This search looks for a mean nearest-neighbour distance of 3.02 Å, within 0.04 Å, among 13 crystals of space group Cmmm. Each candidate is calculated in turn, using AM05 in VASP 6.6.1.

Candidates and their known mean atomic mass:

```
candidate  mean atomic mass (u)
NbMo3                     95.19
AlCo2Mo                   60.20
TaMo3                    117.20
TiSi                      37.98
MgIn2                     84.65
Hf4CN3                    96.00
VCoSe4                    70.96
ScNbO4                    33.64
Li7Pb2                    51.44
Pb4TeSeS2                137.44
Ti4CN3                    30.69
TiCo2Mo                   65.42
Zr4CN3                    52.37
```

Earlier results for crystals of space group Cmmm show that those with a higher mean atomic mass mostly have a larger mean nearest-neighbour distance. This guides the choice.

Candidate 1 is Ti4CN3, with a result of 2.10 Å. Too low. We pick a candidate with a higher mean atomic mass, TaMo3 (117.20 u). The result is 2.70 Å. The result is below the target. Next is Pb4TeSeS2, whose mean atomic mass is higher, at 137.44 u. It gives 3.03 Å. This is the one that was looked for. The search stops after three runs.